Matching a set maximum zone-centre phonon frequency without LO shift within crystals that contain tin

The target is a maximum zone-centre phonon frequency without LO shift of 130.98 cm⁻¹, with a tolerance of 10.00 cm⁻¹, among 14 crystals that contain tin. Each candidate is calculated in turn with PET-OMat-S in UPET.

The table below lists the mean nearest-neighbour distance of each candidate, taken from earlier calculations.

```json
[
  {"candidate": "Ag2SnPbSe4", "structure": "I-4", "mean nearest-neighbour distance (Å)": 2.6686},
  {"candidate": "CaSn2PbSe6", "structure": "P4/mmm", "mean nearest-neighbour distance (Å)": 2.8578},
  {"candidate": "CoGeSnO4", "structure": "Pm", "mean nearest-neighbour distance (Å)": 1.9319},
  {"candidate": "GeSn2Pb7", "structure": "Imm2", "mean nearest-neighbour distance (Å)": 2.9362},
  {"candidate": "TiCoSn", "structure": "P6_3/mmc", "mean nearest-neighbour distance (Å)": 2.6288},
  {"candidate": "Cd4SnTe5", "structure": "R-3m", "mean nearest-neighbour distance (Å)": 3.0716},
  {"candidate": "La2SnPbS6", "structure": "P2_1/c", "mean nearest-neighbour distance (Å)": 2.6854},
  {"candidate": "Y2ZnPdSn4", "structure": "P4/mmm", "mean nearest-neighbour distance (Å)": 3.1487},
  {"candidate": "SiSn", "structure": "wurtzite", "mean nearest-neighbour distance (Å)": 2.6265},
  {"candidate": "SnS", "structure": "Pnma", "mean nearest-neighbour distance (Å)": 2.6509},
  {"candidate": "SiSn2Pb5", "structure": "P3m1", "mean nearest-neighbour distance (Å)": 2.8770},
  {"candidate": "Si2Ge3Sn", "structure": "C222", "mean nearest-neighbour distance (Å)": 2.4759},
  {"candidate": "Co2CuAuSn2", "structure": "P-3m1", "mean nearest-neighbour distance (Å)": 2.6178},
  {"candidate": "YSn2Pb", "structure": "P4/mmm", "mean nearest-neighbour distance (Å)": 3.3746}
]
```

Among crystals that contain tin, a larger mean nearest-neighbour distance has mostly gone with a lower maximum zone-centre phonon frequency without LO shift in earlier results, and the search uses this as a guide.

First in line is CoGeSnO4, with a maximum zone-centre phonon frequency without LO shift of 718.29 cm⁻¹. Too high. The search turns to YSn2Pb, whose mean nearest-neighbour distance of 3.3746 Å is larger, and finds 131.54 cm⁻¹. The search ends here, since this crystal meets the target of 130.98 cm⁻¹.